# Screening crystals that contain iridium by c-axis Drude plasma energy

Using r2SCAN in the unnamed plane-wave code, we calculate the c-axis Drude plasma energy of 12 crystals that contain iridium one at a time until one reaches 6.201 eV, within 0.100 eV.

Earlier calculations give the Fermi velocity of each candidate:

```
candidate         mean Fermi velocity (×10⁵ m/s)
Al2RhIr (P4/mmm)                            4.79
Cu2AgIr (P3m1)                              5.13
NbRhIr2 (P4/mmm)                            6.41
TaCo2Ir (P4/mmm)                            3.55
TiIr3 (I4/mmm)                              4.00
AlCuIr (P3m1)                               5.99
Cu2AgIr (P4/mmm)                            5.35
CuAgRhIr (P3m1)                             4.02
IrRu (WC type)                              5.69
AlIr2W (P4/mmm)                             8.84
NiIr3 (P4/mmm)                              4.55
TiAgIr2 (P4/mmm)                            3.13
```

Earlier results for crystals that contain iridium show that those with a higher Fermi velocity mostly have a higher c-axis Drude plasma energy. We use this to guide the choice. The first candidate is CuAgRhIr. It gives 5.332 eV. The value is too low. Next comes Cu2AgIr (P3m1), whose Fermi velocity of 5.13 ×10⁵ m/s is higher, and it gives 5.528 eV. That is too low, so we turn to a crystal with a higher Fermi velocity: IrRu, with 5.69 ×10⁵ m/s. It gives 8.152 eV. A linear estimate from the last two results points to a Fermi velocity of about 5.27 ×10⁵ m/s. We take Cu2AgIr (P4/mmm), at 5.35 ×10⁵ m/s the closest remaining candidate, and obtain 6.189 eV. So this is the crystal we want. The search takes four runs in total.